## What strain along [111] under uniaxial stress gives AlAs (zinc blende) the wanted transverse strain

I search for the strain along [111] under uniaxial stress that gives AlAs (zinc blende) a transverse strain of −0.19 % (tolerance 0.04 %), calculating with MACE-MPA-0 in MACE. I can only run the calculations at -1.5, -0.75, +0.75 and +1.5 %.

First run at −0.75 %: 0.20 %.

The value so far is too high. Since a crystal that is stretched in one direction usually shrinks across it, I moved to +0.75 %, which gives −0.19 %.

That is within the tolerance, so I stop here after two runs.